We are looking for a crystal among 12 crystals of two elements whose mean nearest-neighbour distance is 1.86 Å to within 0.04 Å. The mean nearest-neighbour distance is calculated for one candidate after another, using WC in SIESTA 5.4.2.

To guide the search, we can use the mean atomic mass of each candidate, which is already known and given in the table.

\begin{tabular}{lrr}
\hline
candidate & structure & mean atomic mass (u) \\
\hline
PtSi & P2\_13 & 111.58 \\
TiO2 & P3\_121 & 26.62 \\
ZrCu & CsCl type & 77.39 \\
CaO2 & C2/c & 24.03 \\
VPt & CsCl type & 123.01 \\
AlTe & rock salt & 77.29 \\
Al2Pt & antifluorite & 83.01 \\
Ag3Mo5 & C2/m & 100.42 \\
CdO & rock salt & 64.20 \\
Ga2S3 & Imm2 & 47.13 \\
NiO & P4\_2/mmc & 37.35 \\
HgTe & zinc blende & 164.09 \\
\hline
\end{tabular}

For crystals of two elements, earlier results show that the mean atomic mass and the mean nearest-neighbour distance mostly rise together, so that a higher mean atomic mass goes with a larger mean nearest-neighbour distance. We used this trend to pick the next candidate.

We start with AlTe. Its mean nearest-neighbour distance is 2.92 Å.

This is too high, so we next take a crystal with a lower mean atomic mass: CaO2, whose mean atomic mass is 24.03 u. It gives 1.79 Å.

A linear estimate from the last two results points to a mean atomic mass of roughly 27.33 u. Among the crystals not yet calculated, TiO2 is nearest at 26.62 u, and we obtain 1.80 Å.

The result is below the target. Following the rule of thumb, we turn to a higher mean atomic mass and try NiO (37.35 u), which gives 1.86 Å.

So this is the crystal that was sought, and the search ends at this point.